Finding the pressure that gives Sn (diamond) the wanted shortest interatomic distance

We look for the pressure at which Sn (diamond) has a shortest interatomic distance of 2.780 Å, within 0.020 Å, and run r2SCAN calculations in the unnamed plane-wave code to find it. Only -2, -1, 0, 3, 7, 15, 30, 50, 75 and 100 GPa are available as settings for the runs.

We start at 0 GPa and get 2.843 Å.

So far the result is too high. We know that pressure usually brings the atoms closer together, so the next run uses 50 GPa and gives 2.467 Å.

A straight line through the last two runs reaches the target at about 8.4 GPa. The nearest available setting is 7 GPa, which gives 2.731 Å.

The runs at 0 GPa and 7 GPa enclose the target, so we pick 3 GPa between them and obtain 2.787 Å.

With this result inside the tolerance, the search is complete.

Interpolating between the runs, exactly 2.780 Å lies at about 3.50 GPa.